### Which of the crystals that contain indium has the wanted maximum zone-centre phonon frequency without LO shift

A maximum zone-centre phonon frequency without LO shift of 179.87 cm⁻¹, within 3.00 cm⁻¹, is sought among 10 crystals that contain indium. The maximum zone-centre phonon frequency without LO shift of each candidate is obtained separately from a PET-MAD-S 1.6+D3(BJ) calculation in UPET. The following table lists the candidates with the mean atomic mass of each, taken as known.

```
candidate          mean atomic mass (u)
GaIn3TeSe3 (P3m1)                    97
In3TeSeS (Cm)                        97
GaInS2 (P6_3mc)                      62
InBiTeSe2 (R3m)                     122
Ga6InAs7 (R3m)                       76
Al5InP6 (C222)                       36
TaInSe2S2 (Pm)                       86
In10SbAsP8 (Pm)                      80
InP (wurtzite)                       73
In4TeSe2S (P3m1)                     97
```

Earlier results for crystals that contain indium point to a tendency for the maximum zone-centre phonon frequency without LO shift to be lower when the mean atomic mass is higher, and the search makes use of this.

Starting with Al5InP6, the calculation gives 448.29 cm⁻¹.

Since the result lies above the target, the next candidate should have a higher mean atomic mass. The crystal InBiTeSe2, with 122 u, gives 178.55 cm⁻¹.

The search ends with InBiTeSe2, whose result of 178.55 cm⁻¹ is within the tolerance. It took two runs.